What biaxial strain in the (10-10) plane gives InCuO2 (R-3m) the mean nearest-neighbour distance we want?

At which biaxial strain in the (10-10) plane does the mean nearest-neighbour distance of InCuO2 (R-3m) reach 1.930 Å, give or take 0.002 Å? Calculations with PET-MAD-S 1.6 in UPET can answer that. Only -1.6, -0.8, 0, +0.8 and +1.6 % are available as settings for the runs.

A first calculation at −0.8 % yields 1.908 Å. Physics gives a clear hint here, since stretching a crystal usually moves its atoms apart. As the value so far is too low, the next step is 0 %, which yields 1.919 Å. A linear estimate from the last two runs points to about +0.80 %. The nearest setting we can use is +0.8 %, and it gives 1.925 Å. A straight line through the last two runs reaches the target at about +1.47 %. The nearest available setting is +1.6 %, which gives 1.933 Å. No setting hits the target. The target of 1.930 Å lies between the results for +0.8 % and +1.6 %, two neighbouring settings, yet neither comes within the tolerance. The closest is +1.6 %, at 1.933 Å. A straight line between the two results would reach the target at about +1.30 %.